## Maximum zone-centre phonon frequency without LO shift of NiSi2 (fluorite) as a function of pressure

The aim is to find the pressure at which NiSi2 (fluorite) has a maximum zone-centre phonon frequency without LO shift of 328.8 cm⁻¹, within 3.0 cm⁻¹. Method: PBEsol in VASP 6.6.1. Calculations can be done at 0, 4, 8, 12 and 16 GPa and at no other setting.

Starting at 4 GPa gives 345.5 cm⁻¹.

The value is above the target. With one run the direction is unknown, so a second run follows at 8 GPa. It gives 359.4 cm⁻¹.

A straight line through the two latest runs points to about −0.8 GPa. The run at 0 GPa, closest to it, gives 330.3 cm⁻¹.

The result lies within the tolerance, so no further run is needed.